At which strain along [0001] under uniaxial stress does the density of Sb (R-3m) come to 6.259 g/cm³, within 0.007 g/cm³? Calculations with PET-OMat-S in UPET are used to answer this. Results can be obtained for -2.4, -1.2, 0, +1.2 and +2.4 %, and for no setting in between or beyond.

The initial run is at −1.2 %. It gives 6.354 g/cm³. The last result is too high. Given that stretching a crystal usually lowers its density, the search moves to +1.2 %. This setting yields 6.278 g/cm³. The last step went the right way but not far enough, so the next run is at +2.4 %. It gives 6.244 g/cm³. The results for +1.2 % and +2.4 % enclose 6.259 g/cm³, yet both fall outside the tolerance, and these two settings are neighbours. The best available result is therefore 6.244 g/cm³, from +2.4 %. On a straight line between the two, the target is reached at about +1.9 %.